Task: among 14 films that contain sulfur, find one with an ionisation energy of 4.5 eV, within 0.1 eV. Method: PBEsol. Program: Quantum ESPRESSO. One candidate per run.

Known values of band gap from earlier calculations are given in the table for each candidate.

| candidate | crystal structure | film | band gap (eV) |
|---|---|---|---|
| Ge3Sn2Te3S2(010) | Cm | 6.2 Å | 0.3 |
| Si7S2O12(0001) | – | 13 Å, S at the surface | 3.0 |
| Ag2S(100) | Cmcm | 7.0 Å | 0.8 |
| Mg4CdS5(100) | I-4m2 | 4.0 Å | 2.9 |
| Zr3Sn3Se2S10(110) | – | 8 Å, Se at the surface | 0.7 |
| Pb4SeS3(10-10) | R-3m | 3.6 Å | 0.8 |
| Zn3W3S4O8(001) | – | 7 Å, S at the surface | 1.9 |
| MgZnHgS3(11-20) | P3m1 | 6.0 Å | 1.9 |
| KCSN(010) | Pbcm | 16.4 Å | 4.0 |
| Li2S(110) | antifluorite | 16.0 Å | 3.4 |
| SnS(010) | Pnma | 8.0 Å | 1.1 |
| LiScS2(11-20) | P-6m2 | 13.0 Å | 1.4 |
| Pb3TeSeS(100) | I4mm | 4.4 Å | 1.3 |
| Hf2SN2(11-20) | P6_3/mmc | 5.3 Å | 1.4 |

Earlier results for films that contain sulfur show a trend. Those with a larger band gap mostly have a higher ionisation energy. This guides the choice of candidates.

1. MgZnHgS3(11-20) is calculated first. The ionisation energy is 5.9 eV.
2. Too high. So the next candidate has a smaller band gap. This is Ge3Sn2Te3S2(010), at 0.3 eV. Result: 4.5 eV.

This crystal meets the target. The search is complete.